Our task is to find the biaxial strain in the (001) plane at which Ba2MgWO6 (Fm-3m) has a density of 7.196 g/cm³, within 0.010 g/cm³. Calculations with PBEsol, run in GPAW 26.7.0, will answer it. We can carry out runs at -1.6, -0.8, 0, +0.8 and +1.6 % and at no other settings.

Our first calculation is made at 0 %. It gives 7.265 g/cm³. So far the value is too high. Physics gives a clear hint here: stretching a crystal usually lowers its density. Following that hint, we move to +1.6 % and obtain 7.126 g/cm³. By a straight-line estimate from the two latest runs, we need about +0.79 %. The closest setting is +0.8 %, which gives 7.196 g/cm³. The search is finished, since this value is close enough to 7.196 g/cm³. It took three runs.